Of 14 crystals of the NiAs type, the one whose transverse speed of sound equals 2.20 km/s to within 0.08 km/s is to be identified. Calculations are done singly, with PBEsol using VASP. The table below lists the mean nearest-neighbour distance of the candidates, taken from previous calculations.

| candidate | mean nearest-neighbour distance (Å) |
|---|---|
| TiAs | 2.58 |
| NbAs | 2.63 |
| BaO | 2.71 |
| AlSb | 2.85 |
| CoTe | 2.58 |
| LiBr | 2.70 |
| NiSb | 2.57 |
| VN | 2.05 |
| AlI | 3.21 |
| PtSb | 2.75 |
| AuSn | 2.82 |
| AlAg | 2.77 |
| PdSb | 2.74 |
| MnTe | 2.78 |

The choice is guided by a trend seen in earlier results for crystals of the NiAs type: where the mean nearest-neighbour distance is larger, the transverse speed of sound is mostly lower.

1. First, AlSb was calculated, giving 1.99 km/s.
2. The value lies below the target. The next calculation was for MnTe, which has a smaller mean nearest-neighbour distance (2.78 Å), and the result was 1.97 km/s.
3. Against expectation, MnTe gave a result further from the target. The mean nearest-neighbour distance does not account for everything, and the search goes on. As the value is too low, the search moved to a smaller mean nearest-neighbour distance, choosing PdSb (2.74 Å). The calculation gave 1.93 km/s.
4. The result for PdSb moved away from the target, contrary to the rule of thumb. The mean nearest-neighbour distance is evidently not the sole factor. The search continues. As the value is too low, the search moved to a smaller mean nearest-neighbour distance, choosing BaO (2.71 Å). The calculation gave 2.17 km/s.

This identifies the crystal in question, and no further candidates were examined.